This section describes a search for the strain along [1-100] under uniaxial stress that brings the density of Nb4AlC3 (P6_3/mmc) to 6.83 g/cm³, with a tolerance of 0.01 g/cm³. All runs use PET-OMat-S in UPET. Runs are possible at the following settings only: -1.5, -0.75, 0, +0.75 and +1.5 %.

The search is started at 0 %, where 6.86 g/cm³ is found.
Because stretching a crystal usually lowers its density and the current value is too high, +0.75 % is chosen for the next run. It yields 6.83 g/cm³.
With this result inside the tolerance, the search is complete after two runs.